# Matching a wanted elastic constant C12 within elemental crystals

This search looks among 8 elemental crystals for one whose elastic constant C12 is 51 GPa within 4 GPa, calculating candidates one by one with MACE-MPA-0 in MACE 0.3.16.

The candidates and their mean nearest-neighbour distances, known from earlier calculations, are listed below.

| candidate | structure | mean nearest-neighbour distance (Å) |
|---|---|---|
| C | diamond | 1.549 |
| Cr | bcc | 2.481 |
| Pb | fcc | 3.536 |
| In | bcc | 3.294 |
| Al | fcc | 2.856 |
| Be | hcp | 2.195 |
| V | bcc | 2.580 |
| Sr | bcc | 4.128 |

The choice of candidates was guided by earlier results for elemental crystals, in which a larger mean nearest-neighbour distance mostly came with a lower elastic constant C12. We begin with C, which gives 169 GPa. The result is above the target, so In, with a larger mean nearest-neighbour distance of 3.294 Å, is calculated next and gives 34 GPa. A straight line through the last two results puts the target at a mean nearest-neighbour distance of about 3.074 Å. Of the remaining candidates, Al comes closest (2.856 Å), and it gives 65 GPa. Taken together, the results so far and the rule that guided the search place the wanted crystal at a mean nearest-neighbour distance between 2.856 Å and 3.294 Å, yet none of the candidates still untried falls in that interval. The closest result came from Al, at 65 GPa, and the search ends here after three runs.